### On the pressure at which Bi (R-3m) attains a prescribed lattice parameter c

At what pressure does the lattice parameter c of Bi (R-3m) come to 11.6731 Å, within a tolerance of 0.0300 Å? This is settled by calculations at the SevenNet-l3i5 level in SevenNet. Calculations are, however, available only at 0, 1.5, 3, 4.5 and 6 GPa, so the answer must be drawn from these settings alone.

A first calculation at 0 GPa produces 12.1432 Å. Because pressure usually shortens the lattice parameters, a value that is too high indicates which side of the range to explore. The next run, at 1.5 GPa, yields 11.9419 Å. Taking the last two results to lie on a straight line gives an estimate of about 3.5 GPa, and the run is made at the nearest available setting, 3 GPa. It gives 11.7706 Å. A straight line through the last two runs reaches the target at about 3.9 GPa. The nearest available setting is 4.5 GPa, which gives 11.6683 Å. This agrees with the target of 11.6731 Å to within the tolerance, and the search ends after four runs.